Pressure required for a target mean nearest-neighbour distance in Hf2SiC (R-3m)

For Hf2SiC (R-3m), the pressure that gives a mean nearest-neighbour distance of 2.388 Å within 0.002 Å is determined with PBE, using GPAW 26.7.0. The available settings are limited to 0, 2, 4 and 8 GPa.

The search is started at 2 GPa, where 2.411 Å is obtained. Because pressure usually brings the atoms closer together, and the value so far is too high, the search was moved to 8 GPa. A value of 2.387 Å was found. The result is close enough to 2.388 Å, so the search is ended. In total, two runs were made.